Problem: at which biaxial strain in the (110) plane does the mean nearest-neighbour distance of ZnAl2Se4 (I-42m) reach 2.4043 Å, within 0.0020 Å? We answer this with PET-MAD-S 1.6+D3(BJ) calculations in UPET 0.3.1. Calculations are available only at the following settings: -2, -1, 0, +1 and +2 %.

A first calculation at 0 % returns 2.4076 Å.

So far the result is too high. We know that stretching a crystal usually moves its atoms apart. Following that, the next run uses −1 % and yields 2.3993 Å. Here the search ends without success. The results for −1 % and 0 %, two neighbouring settings, bracket the target of 2.4043 Å, and neither is close enough. We report 0 % as the closest, with 2.4076 Å. A straight line between the two would reach the target at about −0.4 %.